The aim was to find the biaxial strain in the (111) plane for which the density of ScS (rock salt) equals 3.576 g/cm³ to within 0.006 g/cm³. To this end, PET-MAD-S 1.6 calculations were run with UPET 0.3.1. No runs can be carried out except at 0, +1, +2 and +3 %.

The search was started at 0 %. The result was 3.612 g/cm³.
So far the result is too high. It is known that stretching a crystal usually lowers its density. Accordingly, +2 % is chosen as the next setting, and 3.536 g/cm³ is obtained.
Drawing a straight line through the last two points yields about +0.9 % for the target. The next run was therefore performed at +1 %, giving 3.574 g/cm³.
The target of 3.576 g/cm³ is thus met within the tolerance, and the search is ended after three runs.